## Search over biaxial strain in the (001) plane for a prescribed density in InCuGeS4 (I-4)

Calculations with CHGNet 0.3.0 in the chgnet package were used to find the biaxial strain in the (001) plane that brings the density of InCuGeS4 (I-4) to 3.97 g/cm³ within 0.01 g/cm³. Within this data set, the setting takes the values -2.4, -1.2, 0, +1.2 and +2.4 % only.

A first run was made at 0 %. It gives 3.92 g/cm³.

Because stretching a crystal usually lowers its density and the present value is too low, setting -2.4 % was taken next. It gave 3.97 g/cm³. This value lies within the tolerance of the target, and the search stops here.